The question here is which of 11 elemental crystals reaches a shear modulus of 80.87 GPa, give or take 6.00 GPa. We calculated the shear modulus one candidate at a time, using revTPSS in VASP.

Earlier calculations give us the volume per atom of each candidate, listed in the following table.

| candidate | volume per atom (Å³) |
|---|---|
| La (fcc) | 34.6 |
| Y (fcc) | 31.7 |
| Au (fcc) | 17.0 |
| Si (diamond) | 20.1 |
| Ta (bcc) | 17.8 |
| Sn (diamond) | 35.1 |
| Fe (bcc) | 10.9 |
| Ni (fcc) | 10.4 |
| C (diamond) | 5.6 |
| Rh (fcc) | 13.7 |
| Ti (fcc) | 16.9 |

Our choice was guided by earlier results for elemental crystals, where those with a larger volume per atom mostly have a lower shear modulus.

First we calculated Sn: 20.19 GPa. The result is too low. Y, with a volume per atom of 31.7 Å³, is a candidate with a smaller volume per atom, and it gives 24.46 GPa. This is lower than we want, so we went to Si, whose volume per atom of 20.1 Å³ is smaller. We get 62.04 GPa. From a straight line through the last two results, the target lies at a volume per atom of about 14.3 Å³. The nearest candidate left is Rh, with 13.7 Å³, giving 179.08 GPa. The linear estimate from the last two results is a volume per atom of about 19.1 Å³. We chose Ta, the nearest of those left at 17.8 Å³, and got 77.87 GPa. This crystal fits the target of 80.87 GPa, and the search ends after five runs.